### Finding the biaxial strain in the (010) plane at which WMoN2 (Pmm2) reaches the wanted density

The question here is at which biaxial strain in the (010) plane the density of WMoN2 (Pmm2) reaches 12.78 g/cm³, within 0.01 g/cm³. I answered it with PET-OMAD-S calculations in UPET 0.3.1. I should say that runs are possible at -1, -0.5, 0, +0.5 and +1 % and at nothing in between.

The first run was at -1 %, with a result of 12.91 g/cm³. The value so far is too high. Since stretching a crystal usually lowers its density, the next setting belongs on the side that corrects this, so I tried -0.5 %, which gives 12.84 g/cm³.

A straight line through the last two runs reaches the target at about -0.07 %. The nearest setting available is 0 %, which gave 12.78 g/cm³. That meets the target within the tolerance, so there was no need to go further. In all, the search used three runs.